Search over pressure for HfVWC3 (P-3m1). Target density: 12.3 g/cm³ ± 0.1 g/cm³. Method PBE, program unnamed. Only 0, 5, 10 and 15 GPa are open for calculation.

Starting at 0 GPa: 11.7 g/cm³. Current result: too low. Because pressure raises the density, 5 GPa is the setting to try next. The run gives 11.9 g/cm³. Drawing a line through the last two results gives about 15.0 GPa. At 15 GPa the result is 12.3 g/cm³. This result is close enough to 12.3 g/cm³, and the search ends.

Below is each run from this entry, listed in the order it was made.

```
pressure (GPa),density (g/cm³)
0,11.7
5,11.9
15,12.3
```